# Locating a wanted shear modulus among crystals of space group R-3m that contain platinum

I ask which of 13 crystals of space group R-3m that contain platinum has a shear modulus of 81 GPa, within 2 GPa, and calculate the shear modulus for one candidate at a time with PET-OMat-S in UPET 0.3.1.

I list the volume per atom of each candidate as found in earlier calculations.

```
candidate	volume per atom (Å³)
PdPtSi4	15.5
Pt4GeSe5	19.1
Ni2PtSi4	13.9
Pt4GeTe5	22.5
Pt4GeS5	16.6
Ni2PdPt	13.4
Al4CdPt	19.3
FeNi2Pt	12.5
CoNiPt2	13.5
Al4NiPtRu2	13.3
Na4PdPt	27.0
Li2Al4NiPt	13.4
Co3PtSnS2	15.0
```

Among crystals of space group R-3m that contain platinum, a larger volume per atom has mostly gone with a lower shear modulus in earlier results. I let this guide which candidate to try.

The first candidate is Pt4GeTe5, and its shear modulus comes out as 32 GPa. That is too low, so I turn to a crystal with a smaller volume per atom: Co3PtSnS2, whose volume per atom is 15.0 Å³. It gives 48 GPa. To bring the value up I take FeNi2Pt, whose volume per atom of 12.5 Å³ is smaller. It yields 81 GPa. This crystal meets the target of 81 GPa, so the search ends here.